Selection of a crystal of prescribed Young's modulus from crystals of space group P-43m

We search 12 crystals of space group P-43m for one with a Young's modulus of 143 GPa within 5 GPa, calculating Young's modulus with MACE-MPA-0 in MACE for one candidate at a time. Earlier calculations give the mean nearest-neighbour distance of each candidate:

| candidate | mean nearest-neighbour distance (Å) |
|---|---|
| B4As3P | 2.021 |
| La3ZnO4 | 2.416 |
| Al4Sb3P | 2.521 |
| Si3Ge5 | 2.423 |
| Ga4As3P | 2.430 |
| AlB3P4 | 2.032 |
| In4As3P | 2.631 |
| ZnCd3S4 | 2.452 |
| Rb4SeS4 | 2.821 |
| Li3NbS4 | 2.393 |
| Cd4SeS3 | 2.596 |
| Al4As3P | 2.425 |

Earlier results for crystals of space group P-43m show that a larger mean nearest-neighbour distance mostly accompanies a lower Young's modulus. This trend guides the choice of candidates.

Initial candidate: Li3NbS4, with 22 GPa.

The last value lies below the target. Moving to a smaller mean nearest-neighbour distance, B4As3P (2.021 Å) is calculated, and 216 GPa is obtained.

The next candidate, AlB3P4, has a larger mean nearest-neighbour distance of 2.032 Å, chosen because the last result was too high. Its result is 141 GPa.

This crystal is therefore identified as the one sought, and no further candidates are examined.